Searching crystals that contain zirconium for a wanted volume per atom

Question for this entry: which of the 15 crystals that contain zirconium reaches a volume per atom of 18.41 Å³ (within 0.50 Å³)? Each candidate gets its own LDA calculation in SIESTA.

The table below gives the mean atomic mass of each candidate, which I already had.

| candidate | mean atomic mass (u) |
|---|---|
| Zr2HfTiN4 (Pmm2) | 58.10 |
| ZrAg (R-3m) | 99.55 |
| ZrSiO4 (F-43m) | 30.55 |
| ZrTiO4 (P2_1) | 33.85 |
| ZrTi2NbSi8 (Pmm2) | 42.05 |
| ZrHf3 (Pmm2) | 156.67 |
| ZrPtSe2S2 (P2/m) | 84.73 |
| ZrHf3CN3 (R3m) | 85.09 |
| Zr4Te7Se (P3m1) | 111.42 |
| ZrAg (CsCl type) | 99.55 |
| ZrTiN2 (P4/mmm) | 41.78 |
| BaCaZr2O6 (I-42m) | 45.59 |
| ZrVC2 (R-3m) | 41.55 |
| BaSrZrHfO6 (Cm) | 59.07 |
| ZrHf2NbO8 (C222) | 55.76 |

Previous results for crystals that contain zirconium link a higher mean atomic mass with a larger volume per atom in most cases, and I choose the next candidate with that in mind.

1. First run: ZrVC2, with a volume per atom of 10.49 Å³.
2. That is too low, so next is a crystal with a higher mean atomic mass: ZrAg (R-3m), at 99.55 u. It gives 18.59 Å³.

This is within tolerance, so the search ends here after two runs.